The aim is to identify, among 9 crystals that contain zirconium, a crystal with an effective electron mass within 0.010 mₑ of 0.431 mₑ. The effective electron mass is obtained with SCAN in VASP 6.6.1 for a single candidate at a time. All structures used here were first relaxed with r2SCAN. The band gap of each candidate, known from earlier calculations, is listed in the table below.

```
candidate,structure,band gap (eV)
MgZrAl2O6,R32,4.4
BaZrO3,I4/m,3.7
ZrSi4Sn3S2O14,Pm,1.8
Ba4ZrTiSn2O12,I4/mmm,2.7
SrCaZr2O6,P4/mmm,3.9
ZrTiGe2O6,I4mm,1.9
Ba2ZrTiO6,P4/mmm,2.7
BaSrZr2O6,P4/mmm,3.8
BaSrZrPbO6,F-43m,2.9
```

For crystals that contain zirconium, previous results indicate that the effective electron mass is mostly larger where the band gap is larger. The choice of the next candidate is based on this trend.

The search begins with SrCaZr2O6. Its effective electron mass is calculated to be 0.519 mₑ.

As the result exceeds the target, the next candidate should have a smaller band gap. BaZrO3, with 3.7 eV, gives 1.725 mₑ.

This runs counter to the guiding tendency: BaZrO3 is further from the target than before. The band gap accounts for the result only in part, and the search continues. Since the value is too high, ZrSi4Sn3S2O14 is calculated next, its band gap (1.8 eV) being smaller. The result is 0.407 mₑ.

The last two results, joined by a straight line, suggest a band gap of about 1.8 eV. Among the candidates not yet calculated, ZrTiGe2O6 (1.9 eV) is closest. It gives 0.435 mₑ.

This value agrees with the target of 0.431 mₑ within the tolerance, so this crystal is the one sought.